Dependence of the mean nearest-neighbour distance of NiO (R-3m) on the strain along [1-100] under uniaxial stress and choice of a working point

The question here is which strain along [1-100] under uniaxial stress gives NiO (R-3m) a mean nearest-neighbour distance of 2.0425 Å, to within 0.0009 Å. Calculations with PBEsol, run in the unnamed plane-wave code, are used to answer it. Calculations are available only at the following settings: -3, -2, -1 and 0 %.

Run 1 is made at 0 %. It gives 2.0599 Å. The present result is too high, and stretching a crystal usually moves its atoms apart. This points to -2 % as the next setting. There the value comes out at 2.0478 Å. A straight line through the last two runs reaches the target at about -2.9 %. The nearest available setting is -3 %, which gives 2.0423 Å. The result lies close enough to the target of 2.0425 Å, and the search stops after three runs.